# Crystals of three elements with a prescribed mean nearest-neighbour distance

This entry seeks, among 11 crystals of three elements, one with a mean nearest-neighbour distance of 2.24 Å, within 0.04 Å. The mean nearest-neighbour distance is calculated for one candidate at a time with SevenNet-l3i5 in SevenNet.

Known values of mean atomic mass for all candidates are listed below.

```
candidate  structure  mean atomic mass (u)
CuRhO2          R-3m                    50
CdCoSb4       P2_1/c                   110
Al2BN3        P6_3mc                    18
TaVS5           I4mm                    56
Si2Sn3Pb3       P3m1                   129
MgZn2O3        P-3m1                    34
Al7As4P3          C2                    42
Zr4SeS7          R3m                    56
LaNO4       I4_1/amd                    36
Cu2AuSn      Heusler                   111
ZrMoN2          Pmma                    54
```

For crystals of three elements, earlier results show that the mean nearest-neighbour distance is mostly larger where the mean atomic mass is higher. This rule guides which candidate comes next.

Al2BN3 comes first. Its mean nearest-neighbour distance is 1.73 Å. The value is below the target. A candidate with a higher mean atomic mass, TaVS5 at 56 u, gives 2.22 Å. This crystal matches the target of 2.24 Å and is the one that was looked for. The search ends after two runs.